At what biaxial strain in the (001) plane does the strain normal to the plane of KNi2Se2 (I4/mmm) reach 1.29 %, within 0.30 %? Calculations with AM05 in VASP answer this. Calculations can be run at -2, -1, +1 and +2 % and at no other settings.

The first calculation is done at +1 %. It gives -1.37 %.

The last result was too low. The choice of the next setting follows from the fact that a crystal that is stretched in a plane usually gets thinner across it. That setting is -2 %. It yields 2.94 %.

A linear estimate from the last two runs puts the target near -0.9 %. The run is made at -1 %, the closest available setting. The result is 1.42 %.

This is within the tolerance of the target. The search ends.